**Adjustment of pressure to set the mean nearest-neighbour distance of AgW (Cmmm)**

Target: mean nearest-neighbour distance of AgW (Cmmm) equal to 2.7397 Å ± 0.0010 Å, varying the pressure. Method: EAM, run in LAMMPS. Only the settings 0, 2.5, 5 and 7.5 GPa can be computed.

The search begins at 0 GPa, where the value obtained is 2.7598 Å.

The setting 5 GPa is chosen next, since the value so far is too high and pressure usually brings the atoms closer together. The calculation at 5 GPa gives 2.7394 Å.

The tolerance is met, and no further runs are needed. The search took two runs.

Exact 2.7397 Å: about 4.93 GPa, by interpolation between runs.